Calculations with B3PW91 in VASP determine at which biaxial strain in the (001) plane the strain normal to the plane of MgSiAs2 (I-42d) reaches -4.1 % within 0.4 %. Computations were restricted to -3, -1.5, +1.5 and +3 %.

A first run at -1.5 % gives 2.0 %. As a crystal that is stretched in a plane usually gets thinner across it and the result so far is too high, the search moves to +1.5 %, giving -2.1 %.

A linear estimate from the last two runs puts the target at about +3.0 %. The nearest setting available is +3 %, which gives -4.3 %. The result matches the target of -4.1 % within tolerance, and no further runs are needed.